**Tuning the volume per atom of TiGeO4 (I-4m2) by biaxial strain in the (001) plane**

We looked for the biaxial strain in the (001) plane at which the volume per atom of TiGeO4 (I-4m2) comes to 10.66 Å³, allowing a tolerance of 0.02 Å³. Each run used rigid-ion Morse in LAMMPS. Bear in mind that we can only look at -2.4, -1.2, 0, +1.2 and +2.4 %, since those are the settings for which runs can be done here.

At +1.2 %, the starting point, the result is 10.89 Å³. The value so far is too high. Since stretching a crystal usually gives it more volume, the next setting to try is 0 %, which gives 10.79 Å³. A straight line through the last two runs reaches the target at about −1.6 %. The nearest available setting is −1.2 %, which gives 10.72 Å³. From the last two runs, a linear estimate places the target at about −2.2 %. At −2.4 %, the closest available setting, the result is 10.67 Å³. The search is finished: the result lies within the tolerance, reached in four runs.